For ZrHfO4 (P-4m2) I look for the biaxial strain in the (001) plane that brings the in-plane stress to 8.677 GPa within 0.900 GPa. The runs are LDA calculations done in VASP 6.6.1. I can only run calculations at the following settings: -1.5, -0.75, +0.75 and +1.5 %.

A first calculation at −1.5 % yields −9.911 GPa. So far the result is too low. It is known that more stretching needs more tensile stress. This points me to −0.75 %, and that run gives −4.844 GPa. From the last two runs, a straight line points to about +1.25 %. At +1.5 %, the nearest available setting, the result is 8.967 GPa. This result lies close enough to 8.677 GPa, and the search ends after three runs.